One at a time, candidates from 10 point defects in crystals that contain oxygen are calculated with HSE06 in the unnamed code until one shows a change in volume per atom of 6.3 %, within 0.3 %. Previous calculations provide the distance to the site's neighbours for all candidates.

```
candidate  crystal structure                      defect  mean distance to neighbours (Å)
ZnSiO3                   R-3                    7.14% Sn                             2.01
HfO2                P4_2/nmc  Re-doped, cell of 48 atoms                             2.00
SnO2                  rutile                    6.25% Se                             2.45
TiZnO3                   R3c  As-doped, cell of 40 atoms                             2.42
GaAgO2                  R-3m                    7.69% Hg                             2.21
LaAsO4                I4_1/a  Sb-doped, cell of 60 atoms                             1.87
AlBiO3                   R3c                    12.5% Sb                             2.38
HfPbO3                   R3c  Al-doped, cell of 30 atoms                             2.01
IrO2                P4_2/mnm   Y-doped, cell of 24 atoms                             2.15
BiFeO3                   R3c  Au-doped, cell of 40 atoms                             2.16
```

Previous results for point defects in crystals that contain oxygen show distance to the site's neighbours and change in volume per atom rising mostly together, those with a larger distance to the site's neighbours having a larger change in volume per atom. This guides the selection. Sb-doped LaAsO4 is taken first, with a result of 0.9 %. This is too low, so a crystal with a larger distance to the site's neighbours comes next: Au-doped BiFeO3, with a distance to the site's neighbours of 2.16 Å. It gives 2.0 %. Since the value is too low, As-doped TiZnO3 is chosen next for its larger distance to the site's neighbours of 2.42 Å. It yields 5.7 %. The result is too low. The next candidate therefore has a larger distance to the site's neighbours: SnO2 with 6.25% Se, at 2.45 Å, which gives 6.1 %. The value matches 6.3 % within the tolerance, so this is the crystal sought.